At which share of Ga replaced by In does the maximum zone-centre vibration frequency of GaAs (zinc blende) reach 231.31 cm⁻¹, within 1.00 cm⁻¹? Calculations with MACE-MPA-0 in MACE answer this. Calculations can only be carried out at the following settings: 0, 25, 50, 75 and 100 %.

The first run, at 100 %, gives 205.98 cm⁻¹. Next comes 75 %, which gives 221.28 cm⁻¹. It is chosen because the first run, made at the extreme setting, gave a value that was too low, so only settings on the opposite side are left to try. From a straight line through the two latest points, the target should be near 59 %. At 50 %, the nearest possible setting, we get 228.55 cm⁻¹.

We are moving the right way but have not arrived yet, so we continue to 0 %. The result is 247.40 cm⁻¹. Between 0 % and 50 % the value passes the target, so 25 % is chosen next. The result is 235.95 cm⁻¹. Between the neighbouring settings 25 % and 50 % the result passes the target of 231.31 cm⁻¹, but neither of them lands within the tolerance. Of the two, 50 % comes closest, giving 228.55 cm⁻¹. Drawing a straight line between the two results, the target would be reached at about 41 %.